The shear modulus as a selection criterion for crystals of space group Cm

This experiment searches 11 crystals of space group Cm for a shear modulus of 34.6 GPa, allowing 6.0 GPa either way. Each candidate is calculated separately with PET-MAD-S 1.6, using UPET.

The following values of volume per atom come from earlier calculations on the candidates.

```
candidate,volume per atom (Å³)
GaIn3P4,24.3
Ag10P2S8ICl3,22.1
YGaN2,14.0
AlGa2Au3Te6,30.8
Mg6Se5S,25.7
Si4SnC5,11.4
GaIn5Sb6,33.9
Al6SbAs3P2,23.1
Zr2HfNb2N5,11.6
HfNb2MoN4,10.7
ZrHf5Ga2N2,16.4
```

For crystals of space group Cm, earlier results suggest that the volume per atom and the shear modulus mostly move in opposite directions. Candidates with a larger volume per atom are therefore expected to have a lower shear modulus. We start with Si4SnC5. Its shear modulus comes out as 156.7 GPa. Because the last result exceeds the target, AlGa2Au3Te6 is taken next for its larger volume per atom of 30.8 Å³. Its result is 14.7 GPa. A linear estimate from the last two results places the target near a volume per atom of 28.1 Å³. The closest remaining candidate is Mg6Se5S, with 25.7 Å³, which yields 17.6 GPa. Since the value is too low, the next crystal should have a smaller volume per atom. The choice is Al6SbAs3P2, at 23.1 Å³, and it yields 39.4 GPa. With this the search is complete. This crystal meets the target of 34.6 GPa within the tolerance.